At which pressure does the band gap of AlB3N4 (C2/m) reach 1.83 eV, within 0.04 eV? Calculations with PBE+D3 in GPAW answer this. The structures used here had first been relaxed with r2SCAN+D3(BJ). Calculations are available only at the following settings: 0, 2, 4 and 6 GPa.

The first run, at 2 GPa, gives 2.06 eV. Since the result is too high and one run cannot tell the direction, a second run follows at 6 GPa. It gives 1.80 eV. The search is complete, since the result now meets the target of 1.83 eV within the tolerance. It used two runs. Between the runs, an interpolation places 1.83 eV at about 5.54 GPa.